The question is: what biaxial strain in the (100) plane brings the volume per atom of Ba2ZrTiO6 (P4/mmm) to 14.177 Å³, to within 0.030 Å³? The calculations use PET-MAD-S 1.6 in UPET 0.3.1. Only the following settings can be used in a run: 0, +1, +2 and +3 %.

Run 1 is at 0 % and gives 13.771 Å³. The next run uses +2 % and gives 14.160 Å³. This choice follows from two facts: the value so far is too low, and stretching a crystal usually gives it more volume. This is within the tolerance, so the search ends.